GaSb (zinc blende): tuning the volume per atom through the share of Sb replaced by Bi

The task is to find the share of Sb replaced by Bi that brings the volume per atom of GaSb (zinc blende) to 30.469 Å³, within 0.200 Å³. Each run is a calculation with PET-MAD-S 1.6 in UPET. Runs are possible at 0, 25, 50, 75 and 100 %, and at no other setting.

We begin at 75 %. The result is 31.338 Å³. So far the value is too high. To learn which way to go, we calculate at 25 % as well. This gives 29.712 Å³. On a linear estimate, the target lies at about 48 %. The nearest setting we can use is 50 %. There the value is 30.532 Å³. The result is close enough to 30.469 Å³. The search is complete after three runs.